The task is to find which of 11 crystals of space group C2/m has a minimum direct gap of 0.64 eV, within 0.10 eV. The minimum direct gap is computed with PBE in FLEUR, one candidate at a time. Structural relaxation was done separately, with PBEsol, ahead of the calculations reported here. We already have the mean atomic mass for all candidates, as listed here.

| candidate | mean atomic mass (u) |
|---|---|
| Sc2GaN3 | 33.61 |
| Mg2ZnCdO4 | 36.30 |
| Sc5In2N7 | 39.46 |
| Mg2ZnCdSe4 | 67.79 |
| YInN2 | 57.94 |
| Mg2ZnCdS4 | 44.33 |
| LiNbO3 | 29.57 |
| Ga2In3N5 | 55.39 |
| SiGe7 | 67.06 |
| Sc3Al2InN6 | 32.31 |
| Na2HfZnO4 | 44.23 |

In earlier results for crystals of space group C2/m, candidates with a higher mean atomic mass mostly showed a smaller minimum direct gap. That trend guides the selection here.

1. Run 1: Ga2In3N5, giving 1.01 eV.
2. Too high. We move to a crystal with a higher mean atomic mass, namely SiGe7 (67.06 u), which gives 0.23 eV.
3. The last two results, joined by a straight line, indicate a mean atomic mass of about 60.93 u. The next candidate is therefore YInN2, whose mean atomic mass of 57.94 u is closest, and the calculation gives 0.68 eV.

That meets the requirement, and this crystal is the one the search was after. The search took three runs.